## Finding the share of Ba replaced by Sr at which BaS (rock salt) reaches a target mean nearest-neighbour distance

The aim is to find the share of Ba replaced by Sr at which BaS (rock salt) has a mean nearest-neighbour distance of 3.1414 Å, to within 0.0080 Å. I use PBEsol in VASP. The settings I can compute are limited to 0, 25, 75 and 100 %.

Run one, at 75 %: 3.0403 Å.

That is too low, and one run does not show which way to go, so I try 25 %. It gives 3.1277 Å.

That moved toward the target without reaching it. The next run is further on, at 0 %, and gives 3.1657 Å.

I found no setting that works. The target of 3.1414 Å lies between the results for 0 % and 25 %, which are neighbours in the list, yet both miss the tolerance. Closest: 25 %, with 3.1277 Å. Linear interpolation puts the target near 16 %.